The aim is to establish, by PET-OMat-S calculations in UPET, the biaxial strain in the (001) plane at which the density of FeB (Pnma) equals 6.80 g/cm³ to within 0.01 g/cm³. Only the settings -1.6, -0.8, 0, +0.8 and +1.6 % are available for calculation.

We began at −0.8 %, which gives 7.01 g/cm³.

Because stretching a crystal usually lowers its density, a value that is too high points towards 0 %. That setting is run next and yields 6.94 g/cm³.

On a linear estimate the target lies at roughly +1.60 %, so the next run was at +1.6 %. It gives 6.80 g/cm³.

The value falls within tolerance, which concludes the search after three runs.